# Matching a set density of states near the Fermi level across films that contain lanthanum

Among 10 films that contain lanthanum, one with a density of states near the Fermi level of 0.59 states/eV per atom is sought. The tolerance is 0.03 states/eV per atom. Calculations run one by one with Quantum ESPRESSO and PBE. Earlier calculations give the mean nearest-neighbour distance of each candidate. The table lists these values.

```
candidate,crystal structure,film,mean nearest-neighbour distance (Å)
LaAl3Au(100),I4mm,4.4 Å,2.735
Ca2LaY(0001),–,"9 Å, Ca at the surface",3.548
BaLaBi(010),Imm2,10.4 Å,3.453
La9InSn2(111),–,"9 Å, Sn at the surface",3.432
La3Ga4Ag2(10-11),–,"9 Å, Ag at the surface",2.780
LaNiBN(001),P4/nmm,14.9 Å,1.914
La3ScIn2(10-10),P-3m1,14.4 Å,3.263
LaSe(001),rock salt,9.2 Å,2.967
LaNi2P2(100),I4/mmm,4.0 Å,2.349
LaPd2Si2(100),I4/mmm,4.3 Å,2.530
```

Among films that contain lanthanum, a larger mean nearest-neighbour distance mostly goes with a higher density of states near the Fermi level. This rule comes from earlier results. It is used to pick the next candidate.

The search starts with LaPd2Si2(100). The result is 0.77 states/eV per atom. The target is lower. Hence LaNi2P2(100) is tried, whose mean nearest-neighbour distance is smaller at 2.349 Å. Its value is 0.57 states/eV per atom. This is the crystal sought. The search stops after two runs.